Among 10 crystals that contain boron, one with a minimum optical phonon frequency of 260.7 cm⁻¹ (tolerance 6.0 cm⁻¹) is sought. The minimum optical phonon frequency is calculated candidate by candidate using PBEsol in Quantum ESPRESSO.

The table below gives the known mean atomic mass of every candidate.

```
candidate  structure  mean atomic mass (u)
AlGaB2As4      P-42m                  52.3
CrBO3           R-3c                  22.2
BNO4             I-4                  14.8
Al2GaBN4        Pmm2                  23.8
MoB2        I4_1/amd                  39.2
ScNi3B2       P6/mmm                  40.4
Si2BP          I-42d                  24.5
FeW2B2          Immm                  89.0
SrHfB2C2       P-3m1                  52.0
GaBSbAs         P3m1                  69.3
```

For crystals that contain boron, previous results suggest that the minimum optical phonon frequency is mostly lower when the mean atomic mass is higher, and the candidates are chosen with this in mind.

First, MoB2 is calculated: 154.9 cm⁻¹. Since this lies below the target, the next candidate is BNO4, with a lower mean atomic mass of 14.8 u. It gives 304.9 cm⁻¹. A straight line through the last two results puts the target at a mean atomic mass of about 22.0 u. Of the candidates left, CrBO3 comes nearest (22.2 u), and it gives 264.0 cm⁻¹. This is the crystal that matches 260.7 cm⁻¹, so the search finishes here.